We search for the pressure that brings the effective electron mass of Sc2SeO2 (I4/mmm) to 3.389 mₑ. The tolerance is 0.040 mₑ. All runs use rev-vdW-DF2 in VASP. The runs are limited to 0, 5, 10 and 15 GPa.

The first run, at 0 GPa, gives 3.237 mₑ. The first run at an extreme setting gave a value that was too low. This leaves settings on one side only. We therefore try 10 GPa. The result is 3.637 mₑ. The last two runs, joined by a straight line, hit the target near 3.8 GPa. The closest available setting is 5 GPa, which gives 3.394 mₑ. This is close enough to the target of 3.389 mₑ. The search is complete.

The table gives each run in the sequence in which it was done.

| pressure (GPa) | electron mass (mₑ) |
|---|---|
| 0 | 3.237 |
| 10 | 3.637 |
| 5 | 3.394 |